## Tuning the density of LaAsP2 (C2/m): a search over biaxial strain in the (010) plane

At which biaxial strain in the (010) plane does the density of LaAsP2 (C2/m) come to 5.45 g/cm³, within 0.02 g/cm³? Calculations with PBEsol, run in VASP 6.6.1, are used to find out. Runs can be carried out at -3, -1.5, 0, +1.5 and +3 %, and nowhere in between.

The initial calculation, at 0 %, returns 5.56 g/cm³. At this stage the result is too high. It is known that stretching a crystal usually lowers its density, so the search moved to +3 %, which gave 5.37 g/cm³. A straight line through the last two runs reaches the target at about +1.7 %. The nearest available setting is +1.5 %, which gives 5.46 g/cm³. That is close enough to the target of 5.45 g/cm³, and the search stops after three runs.